## Lattice parameter a of Si3Ge2 (Cm) as a function of pressure

The aim is to find the pressure for which Si3Ge2 (Cm) has a lattice parameter a of 13.32 Å, to within 0.01 Å. Calculations with GFN1-xTB, carried out in tblite 0.8.0, serve this purpose. Only the settings 0, 1, 2 and 3 GPa are accessible to calculation.

The starting point is 3 GPa, which gives 13.17 Å. It is known that pressure usually shortens the lattice parameters. As the value at this stage is too low, the search proceeds to 2 GPa, which gives 13.22 Å. A linear estimate based on the last two results places the target near 0.0 GPa. The run is therefore made at 0 GPa, the closest available setting, and yields 13.32 Å. This value lies within the tolerance, and the search concludes.